The biaxial strain in the (010) plane at which the mean nearest-neighbour distance of Zn6CdO7 (Imm2) reaches 2.0310 Å within 0.0006 Å is sought. It is determined by MACE-MPA-0 calculations with MACE. Calculations can be carried out only at 0, +0.8, +1.6 and +2.4 %.

Starting at 0 %, the result is 2.0191 Å. It is known that stretching a crystal usually moves its atoms apart. With the current value too low, +0.8 % was therefore chosen next, and 2.0232 Å was obtained.

From a straight line through the last two results, the target is expected at about +2.32 %. The run at +2.4 %, the nearest possible, gives 2.0312 Å. This result lies within the tolerance of the target value, so no further runs were made.